Screening crystals that contain indium by band gap

We calculate the band gap of 10 crystals that contain indium one after the other with PBE+D3 in VASP, until a value lies within 0.03 eV of 0.16 eV. The geometries come from a prior relaxation with PBE+D3(BJ). Known values of mean atomic mass for all candidates:

| candidate | mean atomic mass (u) |
|---|---|
| AlIn3Bi2Sb2 (Fmm2) | 129.1 |
| GaIn3Se4 (P3m1) | 91.3 |
| Al3InBi2Sb2 (Fmm2) | 107.2 |
| InSb3Se6 (R3m) | 95.4 |
| AlInBiSb (Pmm2) | 118.1 |
| GaIn3Se4 (Pm) | 91.3 |
| GaInSeS (P3m1) | 73.9 |
| In3Se2S (Cm) | 89.1 |
| In2BiSb (P4mm) | 140.1 |
| GaInS2 (P-6m2) | 62.2 |

Earlier results show a trend for crystals that contain indium. Those whose mean atomic mass is higher mostly have a smaller band gap, and this guides the selection.

1. We start with AlInBiSb: 0.00 eV.
2. Too low. Next is Al3InBi2Sb2, whose mean atomic mass is lower at 107.2 u. Result: 0.00 eV.
3. Below target, so the search moves to InSb3Se6, with a lower mean atomic mass (95.4 u), and obtains 0.20 eV.

After three runs, the search ends without a match. The results and the guiding rule place the required mean atomic mass between 95.4 u and 107.2 u, but no untried candidate falls in that interval. The nearest value came from InSb3Se6, with 0.20 eV.